**Finding the biaxial strain in the (010) plane that gives HfSnPb2O6 (Pmm2) a chosen in-plane stress**

What biaxial strain in the (010) plane gives HfSnPb2O6 (Pmm2) an in-plane stress of −4.797 GPa, within 0.500 GPa? PET-OMat-S calculations in UPET provide the answer. The choice is limited to -2, -1, +1 and +2 %, since runs are possible only there.

At −1 %, the first run gives −2.397 GPa.

So far the result is too high, and more stretching needs more tensile stress. The search therefore continues with −2 %, giving −5.054 GPa. This meets the target of −4.797 GPa within the tolerance after two runs.